This exercise looks for a mean nearest-neighbour distance of 2.0011 Å, within 0.0400 Å, among 12 crystals that contain titanium. Candidates are run one after the other with SevenNet-0 in SevenNet 0.13.0. Below, the candidates are listed with their known mean atomic mass.

| candidate | structure | mean atomic mass (u) |
|---|---|---|
| TiMnZnO4 | Imma | 33.17 |
| Ti2SnO6 | C2 | 34.49 |
| TiRuGe2O8 | Imm2 | 35.18 |
| Ti2SiGeO8 | I-4m2 | 27.04 |
| TiAl | P4/mmm | 37.42 |
| Hf2TiC3 | I4/mmm | 73.48 |
| TiNbRhMo | F-43m | 84.91 |
| TiTaCo2Rh2Ru2 | Pmmm | 94.33 |
| Zr3TiSe8 | Amm2 | 79.44 |
| TiFe2Sn | Heusler | 69.57 |
| Ti4TeS3 | P-6m2 | 51.91 |
| TiNb2Co8W | P3m1 | 74.08 |

Among crystals that contain titanium, a higher mean atomic mass has mostly gone with a larger mean nearest-neighbour distance in earlier results. The search uses this to choose candidates.

1. We start with TiFe2Sn and obtain a mean nearest-neighbour distance of 2.6148 Å.
2. We need a lower value and therefore a lower mean atomic mass. The next candidate, TiMnZnO4 (33.17 u), yields 2.0074 Å.

This is the crystal the search was looking for.